# Determination of the biaxial strain in the (0001) plane at which AlGaO3 (R-3) attains a specified strain normal to the plane

For AlGaO3 (R-3), the biaxial strain in the (0001) plane is to be found at which the strain normal to the plane equals −0.902 % within 0.100 %. Runs are made with MACE-MPA-0 in MACE. No settings other than -1.5, -0.75, +0.75 and +1.5 % are available for runs.

The initial run is carried out at −1.5 % and gives 0.993 %. The current value being too high, the next setting is taken on the side indicated by the fact that a crystal that is stretched in a plane usually gets thinner across it. At −0.75 %, 0.492 % is found.

On a straight line through the last two results the target lies near +1.34 %. This is approximated by +1.5 %, which gives −0.959 %. The target of −0.902 % is thus reached within the tolerance, and the search ends here.